Which biaxial strain in the (001) plane gives IrO2 (rutile) the mean nearest-neighbour distance we want?

We want to know at which biaxial strain in the (001) plane the mean nearest-neighbour distance of IrO2 (rutile) comes to 1.947 Å, allowing 0.001 Å either way. PBEsol calculations in Quantum ESPRESSO 7.5 will tell us. The available runs cover -2.25, -1.5, -0.75 and 0 %, and no other settings.

At 0 %, the first calculation gives 1.955 Å.

At this point the result is too high, and stretching a crystal usually moves its atoms apart. The search therefore continues with -1.5 %, which yields 1.938 Å.

A straight line through the last two runs reaches the target at about -0.71 %. The nearest available setting is -0.75 %, which gives 1.947 Å.

The result is within the tolerance, and the search is finished after three runs.